### Searching crystals of space group Pm that contain nitrogen for a chosen minimum direct gap

Candidate by candidate, GLLB-SC calculations in GPAW 26.7.0 test 8 crystals of space group Pm that contain nitrogen for a minimum direct gap within 0.050 eV of 3.808 eV. The atomic positions and cell shapes are relaxed beforehand with PBEsol.

For each candidate, the table lists the mean atomic mass, which is known beforehand.

```
candidate      mean atomic mass (u)
GaAlN2                        31.18
Zr3Si3N8                      33.57
HfSi5N8                       30.78
ZrSi5N8                       24.55
Hf2GeN4                       69.38
Al3InN4                       31.47
TiSi5N8                       21.45
BaSnC2S2N2Cl2                 44.31
```

The search draws on a trend in earlier results for crystals of space group Pm that contain nitrogen. Those with a higher mean atomic mass mostly show a smaller minimum direct gap.

The search starts with GaAlN2. Its minimum direct gap is 4.019 eV.

That is too high, so we pick a crystal with a higher mean atomic mass: Zr3Si3N8, with 33.57 u. It gives 3.777 eV.

This crystal fits the target, and the search finishes after two runs.